Among 13 single layers, we look for one with an electron affinity of 4.5 eV, to within 0.1 eV. Calculations use revPBE in GPAW 26.7.0, one candidate per run. Before these calculations, the structures were relaxed with PBE.

The candidates and their band gap, as found in earlier calculations, are these:

```json
[
  {"candidate": "GeSnSe2S2", "band gap (eV)": 0.32},
  {"candidate": "ZrPtS4", "band gap (eV)": 0.80},
  {"candidate": "Sc2Bi2Te2SeS3", "band gap (eV)": 0.82},
  {"candidate": "WMo2S6", "band gap (eV)": 1.62},
  {"candidate": "Re2WS6", "band gap (eV)": 0.39},
  {"candidate": "CrCl3", "band gap (eV)": 1.81},
  {"candidate": "GeTe", "band gap (eV)": 0.88},
  {"candidate": "GeS", "band gap (eV)": 1.82},
  {"candidate": "GeSe", "band gap (eV)": 1.18},
  {"candidate": "SnSe2", "band gap (eV)": 0.85},
  {"candidate": "Mg2GeSe6S", "band gap (eV)": 1.52},
  {"candidate": "FeCl3", "band gap (eV)": 0.56},
  {"candidate": "GeO", "band gap (eV)": 2.78}
]
```

The choice is guided by earlier results for single layers, where a larger band gap mostly went along with a smaller electron affinity. For GeO, the first crystal calculated, the electron affinity is 2.7 eV. The result is below the target, which points to a crystal with a smaller band gap. For Mg2GeSe6S, with a band gap of 1.52 eV, the value obtained is 4.5 eV. This is the crystal we were looking for, so the search ends here.